### Search over strain along [010] under uniaxial stress for a target volume per atom of MoP2 (C2/m)

I wanted to know at which strain along [010] under uniaxial stress the volume per atom of MoP2 (C2/m) reaches 14.69 Å³, within 0.01 Å³. I answered this with calculations using MACE-MPA-0 in MACE 0.3.16. Calculations are possible at -2, -1, 0, +1 and +2 % only, and at no other setting.

I started at 0 %, which gives 14.81 Å³. The current value is too high. From physics, stretching a crystal usually gives it more volume. The next setting is therefore −1 %, and there the value is 14.73 Å³. Not yet far enough, though in the right direction. At −2 % the result is 14.66 Å³. No available setting meets the target. The results for the neighbouring settings −2 % and −1 % enclose 14.69 Å³, yet both fall outside the tolerance. I list −2 % as the closest, with 14.66 Å³, and linear interpolation between the two gives about −1.6 %.